We calculate the density of states near the Fermi level of 12 sheets that contain tantalum with r2SCAN+rVV10 in VASP 6.6.1, one candidate at a time, until one comes within 0.020 states/eV per atom of 0.406 states/eV per atom. Earlier calculations give the mean nearest-neighbour distance of all candidates, collected in the following table.

| candidate | form | mean nearest-neighbour distance (Å) |
|---|---|---|
| TaSeS | single layer | 2.51 |
| HfTaTe2S2 | single layer | 2.60 |
| TaMoSe4 | single layer | 2.55 |
| TaTe2 | single layer | 2.80 |
| TaS2 | single layer | 2.47 |
| TaTeSe | single layer | 2.66 |
| TaWS4 | 2 layers | 2.43 |
| TaW3S8 | 2 layers | 2.41 |
| TaMoS4 | single layer | 2.43 |
| TaSe2 | turned 180°, Se over a hollow | 2.60 |
| HfTaTe4 | 2 layers | 2.82 |
| TaWSeS3 | 2 layers | 2.44 |

The search draws on a trend seen in earlier results for sheets that contain tantalum: a larger mean nearest-neighbour distance mostly comes with a higher density of states near the Fermi level. For TaMoS4, the first candidate, we get 0.372 states/eV per atom. That is too low, so we move to a crystal with a larger mean nearest-neighbour distance: TaWSeS3, at 2.44 Å. It gives 0.416 states/eV per atom. This is the crystal we were looking for, and the search ends here.